Which of 9 crystals of the CdI2 type has a bulk modulus of 17.9 GPa, to within 0.6 GPa? To answer this, the bulk modulus is calculated for one candidate at a time, with PET-MAD-S 1.6+D3(BJ) in UPET.

Previous calculations provide the volume per atom of each candidate, and the table below gathers them together.

| candidate | volume per atom (Å³) |
|---|---|
| SiSe2 | 21.333 |
| SnS2 | 22.890 |
| HfSe2 | 25.091 |
| PdO2 | 11.125 |
| HfS2 | 22.360 |
| MgCl2 | 21.959 |
| CaCl2 | 27.640 |
| ZrSe2 | 25.384 |
| SnSe2 | 26.092 |

Among crystals of the CdI2 type, a larger volume per atom has mostly gone together with a lower bulk modulus in earlier results, and this is used to choose among the candidates. The search begins with SnSe2, for which the calculation gives 37.2 GPa. Since the value exceeds the target, the next candidate should have a larger volume per atom. This is CaCl2, at 27.640 Å³, which yields 17.7 GPa. The result fits the target, so this is the crystal in question. In all, two runs were made.